## MoSe2 (R3m): minimum direct gap against number of layers

At which number of layers does the minimum direct gap of MoSe2 (R3m) reach 1.501 eV, to within 0.020 eV? Calculations with revTPSS in VASP answer this. The structures used here were relaxed in advance at the PBE+D3(BJ) level. Runs are possible only at 1, 2, 3 and 5 layers.

At 3 layers, the first calculation gives 1.414 eV.

The value is below the target. With only one run the direction is unclear, so 2 layers is tried next, giving 1.490 eV.

2 layers is the answer, with 1.490 eV. In total the search used two runs.